### Finding the biaxial strain in the (10-10) plane that gives Si3Ge (P3m1) a target strain normal to the plane

We determine the biaxial strain in the (10-10) plane at which Si3Ge (P3m1) has a strain normal to the plane of 0.47 %. The tolerance is 0.10 %. Calculations use LDA as implemented in VASP 6.6.1. Calculations are available only at -2, -1, +1 and +2 %.

The first run, at +1 %, gives -0.44 %.

The current result is too low. It is known that a crystal that is stretched in a plane usually gets thinner across it. This points to -2 %, which yields 1.08 %.

A linear estimate places the target near -0.8 %. The closest available setting is -1 %. The run gives 0.51 %.

The search is complete after three runs, as this result lies within the tolerance.